**Screening films with (100) faces that contain copper for a target surface energy**

The search covers 9 films with (100) faces that contain copper. Sought: a surface energy of 1.690 J/m² within 0.030 J/m², calculated with EAM in LAMMPS, one candidate per run. Candidates and their mean nearest-neighbour distance from prior calculations:

| candidate | crystal structure | film | mean nearest-neighbour distance (Å) |
|---|---|---|---|
| AlCu(100) | C2/m | 15.9 Å | 2.47 |
| Al3Cu4(100) | C2/m | 12.7 Å | 2.56 |
| TiAl2Cu(100) | Imm2 | 5.5 Å | 2.68 |
| CoCu(100) | C2/m | 8.2 Å | 2.49 |
| AlCu8(100) | I4/mmm | 7.6 Å | 2.53 |
| Al5Cu(100) | Cmmm | 5.9 Å | 2.63 |
| TiCu2Mo(100) | Pmn2_1 | 6.6 Å | 2.60 |
| Al6Cu(100) | C2/m | 16.8 Å | 2.63 |
| TiCu(100) | P4/nmm | 9.4 Å | 2.60 |

Guide for the search: in films with (100) faces that contain copper, earlier results pair a larger mean nearest-neighbour distance mostly with a lower surface energy. First run on TiAl2Cu(100): 1.356 J/m². A smaller mean nearest-neighbour distance should raise the result. Candidate TiCu2Mo(100) (2.60 Å) gives 1.408 J/m². Since the value is below the target, Al3Cu4(100) follows, with its smaller mean nearest-neighbour distance of 2.56 Å. It gives 1.457 J/m². Being below the target, this result points to a crystal with a smaller mean nearest-neighbour distance. CoCu(100), whose mean nearest-neighbour distance is 2.49 Å, gives 1.691 J/m². This crystal meets the target within tolerance, found after four runs. End of search.